Calculations with PBE in VASP were run one candidate at a time to find which of 11 crystals of space group Pm had an effective hole mass of 0.8 mₑ, within 0.1 mₑ.

We started from the band gap of the candidates, which earlier calculations had already provided, as given below.

```
candidate   band gap (eV)
Si2GeSnO8             2.0
Al5GaSb5P             0.4
Nb2VSbO10             0.8
V3Sb3N8               0.7
Cu5AgI6               1.1
HfSi2GeO8             1.9
LiAgCO3               1.5
Pb2TeS                0.5
Al8As7P               1.4
AlGa3In2N6            0.6
MgCd3SeS3             1.2
```

For crystals of space group Pm, earlier results had shown that the band gap and the effective hole mass mostly rose together, with a larger band gap giving a larger effective hole mass. We relied on this when choosing.

We started with Pb2TeS, which gave 0.2 mₑ.

The value fell short of the target, so the search turned to a crystal with a larger band gap, Nb2VSbO10 at 0.8 eV. The result was 3.0 mₑ.

The last two results, joined by a straight line, suggested a band gap of about 0.6 eV. The next run was therefore for AlGa3In2N6, at 0.6 eV, and gave 0.3 mₑ.

A linear estimate based on the last two results gave a band gap of about 0.6 eV. V3Sb3N8, with 0.7 eV, came nearest of the candidates left and gave 0.8 mₑ.

This was the crystal in question, found after four runs.